# Selecting from crystals that contain tellurium by minimum direct gap

Which of 8 crystals that contain tellurium has a minimum direct gap of 1.18 eV, within 0.04 eV? The minimum direct gap is calculated for one candidate at a time with RPBE+D3 in GPAW. Geometries come from an earlier relaxation with PBE.

The mean atomic mass, already known, is listed for each candidate below.

```
candidate    structure  mean atomic mass (u)
MgHgTeSe          Pmm2                107.87
ZnBeCdTe3         P3m1                 94.93
ZnCdHgTe3         P3m1                126.86
CaZnCdTe3         P3m1                100.11
ZnTe       zinc blende                 96.49
Sb2Te2Se            Cm                115.54
MgZnCdTe3         P3m1                 97.48
CdTe       zinc blende                120.00
```

Among crystals that contain tellurium, a higher mean atomic mass has mostly gone with a smaller minimum direct gap in earlier results, and the search uses this as a guide.

A first calculation, for ZnCdHgTe3, yields a minimum direct gap of 0.21 eV. For MgZnCdTe3, chosen for its lower mean atomic mass of 97.48 u after a result that was too low, the calculation gives 1.04 eV. Since the result is too low, the next candidate has a lower mean atomic mass. ZnBeCdTe3, with 94.93 u, gives 1.19 eV. The target of 1.18 eV is met within the tolerance by this crystal, and no further candidates are needed.